Out of 15 crystals that contain scandium, which one has a density of 6.09 g/cm³, within 0.20 g/cm³? We calculate density one candidate at a time with PET-MAD-S 1.6 in UPET 0.3.1. We already have the mean atomic mass for every candidate, listed below.

| candidate | structure | mean atomic mass (u) |
|---|---|---|
| Sc2AlInN4 | P4mm | 35.97 |
| YSc4Al2N7 | I4mm | 30.05 |
| ScAuSn2O6 | Pmm2 | 57.53 |
| ScPt | CsCl type | 120.02 |
| YScO3 | R3c | 36.37 |
| ScAl3N4 | Pmm2 | 22.74 |
| LuScP2 | P4/mmm | 70.47 |
| CaScSiH | P-6m2 | 28.53 |
| ScAl2GaN4 | P4mm | 28.08 |
| Sc2AlN3 | C2/m | 26.49 |
| ScAlN2 | I4_1/amd | 24.99 |
| Ba2ScTaO6 | Amm2 | 59.66 |
| Sc4AlInN6 | Pmmn | 33.81 |
| Sc3In5N8 | Cmm2 | 51.31 |
| Y2ScInN4 | Pmmm | 49.20 |

In crystals that contain scandium, the trend from earlier results is that the density is mostly higher where the mean atomic mass is higher. We'll let that guide the choice.

Our first calculation is for Ba2ScTaO6, and it gives 7.04 g/cm³. Since the result is above the target, we pick Y2ScInN4 with its lower mean atomic mass of 49.20 u. That gives 6.09 g/cm³. That's within the tolerance of the target, so we have found our crystal.